The task is to find the biaxial strain in the (110) plane at which HfSi2SnO8 (I-4m2) has an in-plane stress of 5.04 GPa, within 0.60 GPa. I use PBEsol in VASP 6.6.1 for the calculations. For this exercise, runs are possible at -2, -1, +1 and +2 % only.

The first calculation is at +2 %. It gives 6.09 GPa. With the value too high, I look at what we know: more stretching needs more tensile stress. This points me to +1 %, and that run gives 3.12 GPa. Neither +1 % nor +2 % gives a result within the tolerance, although they are neighbours and 5.04 GPa lies between their results. There is no setting in between to try. The closest is +2 %, at 6.09 GPa, and a straight line between the two results suggests about +1.6 %.